Density of LiNbO3 (R-3c) as a function of biaxial strain in the (11-20) plane

The question addressed here is at which biaxial strain in the (11-20) plane the density of LiNbO3 (R-3c) comes to 4.35 g/cm³, allowing a deviation of 0.01 g/cm³. Calculations with PET-OMat-S, run in UPET, are used to answer it. The settings available for runs are 0, +0.5, +1 and +1.5 %, and each run uses exactly one of them.

At 0 %, the starting point, the calculation yields 4.44 g/cm³. The value so far was too high, and since stretching a crystal usually lowers its density, the search moved to +1 %, which gave 4.38 g/cm³. According to a linear estimate based on the last two runs, the target is reached at about +1.50 %. The nearest available setting is +1.5 %, where the result is 4.35 g/cm³. That result lies close enough to the target of 4.35 g/cm³, and no further runs were needed.